For MgZnO2 (Cm), the aim is a minimum direct gap of 2.536 eV within 0.006 eV, reached by varying the pressure. The runs use r2SCAN in VASP. Runs can be carried out at 0, 2, 4 and 6 GPa, and at no other setting.

The first run, at 0 GPa, gives 2.496 eV. The value from the first run, made at the end of the available range, is too low. The search accordingly moves to the settings that remain on one side, beginning with 2 GPa, which gives 2.537 eV. The result therefore matches the target of 2.536 eV within the tolerance, and no further runs are needed. An interpolation between the runs gives about 1.95 GPa for a value of precisely 2.536 eV.